**Identification of a crystal with a prescribed maximum zone-centre phonon frequency without LO shift among crystals of space group R3m**

Among 12 crystals of space group R3m, a crystal with a maximum zone-centre phonon frequency without LO shift of 229.54 cm⁻¹ within 30.00 cm⁻¹ is sought. The candidates are calculated one after another with PBEsol in VASP.

Values of the volume per atom are available from earlier calculations for all candidates and are collected in the table below.

\begin{tabular}{lr}
\hline
candidate & volume per atom (Å³) \\
\hline
Ga2AsP & 21.339 \\
Ga5SbAs3P & 23.287 \\
Mg2AsI & 31.213 \\
HfPbO3 & 14.096 \\
AuSbTe2 & 26.388 \\
MnInH3 & 7.983 \\
BaSrZr2O6 & 14.407 \\
GaInN2 & 13.406 \\
BePbSeS & 24.117 \\
InBAsN & 14.811 \\
MgCdTe2 & 33.798 \\
Zn3Hg2SeS4 & 22.202 \\
\hline
\end{tabular}

Earlier results indicate that, within crystals of space group R3m, the maximum zone-centre phonon frequency without LO shift mostly falls as the volume per atom rises: those with a larger volume per atom have a lower maximum zone-centre phonon frequency without LO shift. The search was directed on this basis.

For InBAsN, the first crystal calculated, the maximum zone-centre phonon frequency without LO shift comes out as 944.81 cm⁻¹. The value is too high, and Mg2AsI, having a larger volume per atom of 31.213 Å³, is therefore examined. It gives 343.92 cm⁻¹. This result is too high, so a crystal with a larger volume per atom is taken next: MgCdTe2, with a volume per atom of 33.798 Å³. It gives 249.41 cm⁻¹. This crystal meets the target within the tolerance and is thus the one being looked for.